Among 9 crystals that contain tin, we looked for one with a longitudinal speed of sound of 3.7 km/s, within 0.2 km/s. The longitudinal speed of sound was calculated with PET-OMat-S in UPET 0.3.1, candidate by candidate. We already had the mean atomic mass of all candidates. Here it is.

| candidate | mean atomic mass (u) |
|---|---|
| MgSnS2 (P4/mmm) | 51.8 |
| Si5Ge3SnC3 (Cm) | 42.8 |
| SnSe (P4_2/mmc) | 98.8 |
| Si7Ge2SnC2 (Cm) | 40.4 |
| CoSnF6 (Fm-3m) | 36.5 |
| SnC3 (P-4m2) | 38.7 |
| SiSn (zinc blende) | 73.4 |
| SiSn6Pb5 (P1) | 148.0 |
| MgSnN2 (P-4m2) | 42.8 |

Earlier results for crystals that contain tin showed a pattern. Those with a higher mean atomic mass mostly had a lower longitudinal speed of sound. This guided the choice. SnC3 was calculated first. The longitudinal speed of sound was 7.3 km/s. The result was above the target. We chose SiSn6Pb5, whose mean atomic mass was higher at 148.0 u. It gave 2.7 km/s. Below the target. A crystal with a lower mean atomic mass was needed. We took SiSn (73.4 u), which gave 4.8 km/s. Above the target. A crystal with a higher mean atomic mass was needed. We took SnSe (98.8 u), which gave 2.8 km/s. The target window for mean atomic mass was set at 73.4 u to 98.8 u. It followed from the earlier results and the rule that guided the search. No candidate left untried had a mean atomic mass inside it. The nearest value was SnSe's, 2.8 km/s. The search ended there.